### Screening crystals of space group P-3m1 for a desired effective electron mass

Among 8 crystals of space group P-3m1, one with an effective electron mass of 0.367 mₑ within 0.020 mₑ is sought. Candidates are calculated one after the other with PBE using VASP. The following table lists the band gap of the candidates, taken from earlier calculations.

\begin{tabular}{lr}
\hline
candidate & band gap (eV) \\
\hline
Nb2Pb4O9 & 2.4 \\
SrMg2SnH8 & 1.2 \\
Ca4Nb2O9 & 3.0 \\
Ba4Nb2O9 & 3.0 \\
NaAu3Se2 & 0.9 \\
NaAlGaAgO4 & 0.4 \\
MgPb2F6 & 4.6 \\
Sr4Nb2O9 & 3.0 \\
\hline
\end{tabular}

As earlier results for crystals of space group P-3m1 show, those with a larger band gap mostly have a larger effective electron mass as well, and this relationship informs the order in which candidates are examined. For MgPb2F6, the first crystal considered, the effective electron mass comes out as 0.760 mₑ. To lower the result, a candidate with a smaller band gap is selected, namely Nb2Pb4O9 (2.4 eV). It yields 0.675 mₑ. Since the result exceeds the target, the next candidate is chosen with a smaller band gap. This is NaAu3Se2, with a band gap of 0.9 eV, and its calculation yields 0.225 mₑ. A straight line through the last two results places the target at a band gap of about 1.4 eV. Of the remaining candidates, SrMg2SnH8 comes nearest, with 1.2 eV, and it gives 0.377 mₑ. As this value is within the tolerance of the target, the search is concluded, and this crystal is the one sought.